Which of 10 crystals that contain lead has a band gap of 2.424 eV, within 0.100 eV? We calculate the band gap for one candidate at a time with HSE06 in the unnamed code. The structures were relaxed beforehand with r2SCAN. We already have the mean atomic mass for all candidates. The table lists it.

```
candidate   structure  mean atomic mass (u)
Ba2PbO4        I4/mmm                  78.0
ZnCu2PbSe4        I-4                  89.4
TiPbBi2O6        Pmm2                  76.9
HgPb2Te2Se     I4/mmm                 158.2
ZnPb2Te2Se     I4/mmm                 135.7
CdPb2Te2Se     I4/mmm                 143.5
Si7Pb5           P3m1                 102.7
In3Ru2Pb         Fmmm                 125.6
Pb3Se2S          C2/m                 135.3
HfTiPb2O6        Amm2                  73.7
```

For crystals that contain lead, earlier results show that a higher mean atomic mass mostly goes with a smaller band gap. This guides the choice.

The first calculation, for TiPbBi2O6, gives a band gap of 2.610 eV.

We need to come down, so we choose Ba2PbO4, whose mean atomic mass is higher, at 78.0 u. This gives 2.426 eV.

So this crystal is the one. The search took two runs.